The question is which biaxial strain in the (001) plane brings the volume per atom of Sc3AlIn2N6 (C2/m) to 12.069 Å³, within 0.040 Å³. Runs with PET-OMat-S in UPET 0.3.1 are used to find it. Runs could be carried out at -1.5, 0, +1.5 and +3 % and at no other setting.

A first calculation is made at 0 %. It yields 11.563 Å³. It is known that stretching a crystal usually gives it more volume. With the current value too low, this fixes the side on which the next setting lies. The run at +1.5 % gave 11.817 Å³.

A linear estimate puts the target at roughly +3.0 %. The nearest setting, +3 %, gives 12.087 Å³. This value is within the tolerance. The search ends after three runs.